**A search of crystals of space group I4/mmm that contain palladium by bulk modulus**

Among 12 crystals of space group I4/mmm that contain palladium, one with a bulk modulus of 198.9 GPa is wanted. Results within 3.0 GPa count as a match. The bulk modulus comes from PBEsol calculations in the unnamed plane-wave code, done for one candidate after another.

Earlier calculations give the formation energy for every candidate. We collect them in the following table.

| candidate | formation energy (eV/atom) |
|---|---|
| ThPd2Ge2 | -0.859 |
| CuPdSn | -0.295 |
| InPd3 | -0.462 |
| LaGa2Pd2 | -0.797 |
| V4Pd5 | -0.204 |
| AlPd8 | -0.314 |
| Fe2Ni5Pd | -0.045 |
| InCuPd2 | -0.419 |
| NiPd2Si6 | -0.335 |
| Fe2NiPd5 | -0.055 |
| ZrPd7As2 | -0.562 |
| Pd3Mo | -0.090 |

Among crystals of space group I4/mmm that contain palladium, a higher formation energy mostly goes with a higher bulk modulus. This is known from earlier results. It helps us choose the next candidate.

The search begins with NiPd2Si6. Its bulk modulus is 145.6 GPa.

This is too low. The next choice is Fe2Ni5Pd, which has a higher formation energy of -0.045 eV/atom. Its result is 217.8 GPa.

A linear estimate from the last two results gives a formation energy of about -0.121 eV/atom. The closest remaining candidate is Pd3Mo, at -0.090 eV/atom. Its result is 243.9 GPa.

For Pd3Mo, the value went further from the target. This does not fit the rule of thumb. The formation energy alone does not decide the result. I continued the search. Since the value is too high, the search moves to a lower formation energy. The next candidate is AlPd8, with -0.314 eV/atom. It gives 199.9 GPa.

This crystal meets the target. No further candidates need to be checked.